### Finding a suitable ionisation energy among films that contain gallium

Which of 15 films that contain gallium has an ionisation energy of 4.92 eV, within 0.05 eV? The ionisation energy was calculated for one candidate at a time with WC in SIESTA. The geometries were taken from an earlier relaxation performed with PBEsol. For each candidate, the band gap has already been calculated. These values are collected below.

| candidate | crystal structure | film | band gap (eV) |
|---|---|---|---|
| GaN(110) | zinc blende | 11.3 Å | 1.628 |
| AlGaPN(11-20) | P3m1 | 7.0 Å | 1.115 |
| Ga4TeSe5(010) | – | 12 Å, Te at the surface | 1.128 |
| Ga2Se3(010) | – | 12 Å, Se at the surface | 1.298 |
| Ga5As4P(11-20) | R3m | 7.9 Å | 1.025 |
| Ga3AlAs4(11-20) | P3m1 | 4.0 Å | 1.877 |
| GaAs(11-20) | wurtzite | 8.0 Å | 1.471 |
| GaIn4As5(11-20) | R3m | 6.4 Å | 0.399 |
| GaAgAsBr(010) | Cc | 4.2 Å | 2.232 |
| Ga5SbAs4(11-20) | R3m | 8.1 Å | 0.910 |
| AlGa4AsP4(11-20) | R3m | 5.8 Å | 0.317 |
| Ga3InC3(11-20) | P-6m2 | 3.4 Å | 0.519 |
| Ga2InN3(100) | Cmc2_1 | 5.0 Å | 1.214 |
| VGaC2(11-20) | P6_3mc | 4.9 Å | 0.352 |
| GaPO4(100) | I-4 | 9.9 Å | 3.268 |

In earlier results for films that contain gallium, crystals with a larger band gap have mostly shown a higher ionisation energy. This observation is used to choose among the candidates. A first calculation on GaN(110) yields 5.73 eV. To lower the result, a candidate with a smaller band gap is needed. Ga5As4P(11-20), at 1.025 eV, gives 4.96 eV. This is the crystal that was looked for, and the search concludes after two runs.